This section determines, by PET-OMAD-S calculations in UPET 0.3.1, the strain along [100] under uniaxial stress that brings the uniaxial stress of NbWO4 (Cmmm) to −6.0 GPa within 0.8 GPa. Runs can be performed at -1.5, -0.75, +0.75 and +1.5 %, and at no other setting.

At −1.5 % the calculation yields −8.1 GPa. It is known that more stretching needs more tensile stress. With the present value too low, the next run uses −0.75 % and gives −4.2 GPa. Settings −1.5 % and −0.75 % are adjacent, and the target −6.0 GPa falls between their results. Neither lies within the tolerance. Closest setting: −0.75 %, with −4.2 GPa. Estimated setting for the target, by linear interpolation: about −1.10 %.